Which of 11 crystals that contain selenium has a band gap of 0.47 eV within 0.10 eV? Candidates are calculated one at a time with HLE16 in VASP. Structures: relaxed in advance with PBEsol, not with the method used for these values.

The table below gives the mean atomic mass of every candidate, which is known beforehand.

\begin{tabular}{lrr}
\hline
candidate & structure & mean atomic mass (u) \\
\hline
Au2SeC2SN2 & Pm & 70 \\
Ge4Te3Se & Pm & 94 \\
Ge4TeSeS2 & Pm & 70 \\
Cu2SeC2SN2 & Pm & 36 \\
Li2HgSiTeSe3 & Cc & 76 \\
Ge8TeSe2S5 & Cm & 64 \\
Li2SeC2SN2 & Pm & 22 \\
Li2HgSiTeSe3 & Cm & 76 \\
Ge4Te2SeS & Cm & 82 \\
Ag2SeC2SN2 & Pm & 47 \\
Ge4SeS3 & Pm & 58 \\
\hline
\end{tabular}

Among crystals that contain selenium, mean atomic mass and band gap mostly move in opposite directions in earlier results: a higher mean atomic mass goes with a smaller band gap. The search uses this.

First run: Li2HgSiTeSe3 (Cm), giving 1.54 eV. To bring the value down, a crystal with a higher mean atomic mass is taken: Ge4Te3Se, at 94 u. Its result is 0.56 eV. This is the crystal sought, and the search ends.